The task: find the shear strain between [110] and [001] that gives B2SbP (P-4m2) a band gap of 1.17 eV, within 0.01 eV. We calculate with HSE06 in VASP 6.6.1. Before these calculations we relax all structures with PBEsol. Only a fixed set of settings is available: 0, +1.12, +2.25 and +3.38 %.

The first run, at 0 %, gives 1.23 eV. The first run used a setting at one end of the range and gave a value that is too high. Only settings on one side remain. The next run therefore uses +2.25 %, which gives 1.17 eV. This is close enough. We end the search here.